### AlGa5N6 (R3): finding the strain along [0001] under uniaxial stress that gives the wanted uniaxial stress

The task: find the strain along [0001] under uniaxial stress at which AlGa5N6 (R3) has a uniaxial stress of -5.09 GPa, within 0.50 GPa. We use PBE in VASP for each run. Only a fixed set of settings can be run: -1.6, -0.8, +0.8 and +1.6 %.

At +0.8 %, the first run gives 2.65 GPa. With the value too high, we look to what we know: more stretching needs more tensile stress. This points to -1.6 %, which gives -5.30 GPa. The search ends here, after two runs, since this result meets the target within the tolerance. To hit exactly -5.09 GPa, interpolation between the runs suggests about -1.537 %.